# On the pressure required for a chosen lattice parameter a in GaIn3Se2S2 (P3m1)

Using UPET at the PET-MAD-S 1.6+D3(BJ) level, we search for the pressure at which GaIn3Se2S2 (P3m1) attains a lattice parameter a of 3.8368 Å, to within 0.0060 Å. No settings other than 0, 1.5, 3 and 6 GPa were included in the calculations.

An initial run at 0 GPa yields 3.8735 Å.

The result to date is too high. It is established that pressure usually shortens the lattice parameters, so the search continues with 3 GPa, for which a value of 3.8039 Å is obtained.

The last two runs, joined by a straight line, indicate a setting of about 1.6 GPa. The nearest available choice is 1.5 GPa, returning 3.8365 Å.

The search is complete: 1.5 GPa gives 3.8365 Å, meeting the target after three runs.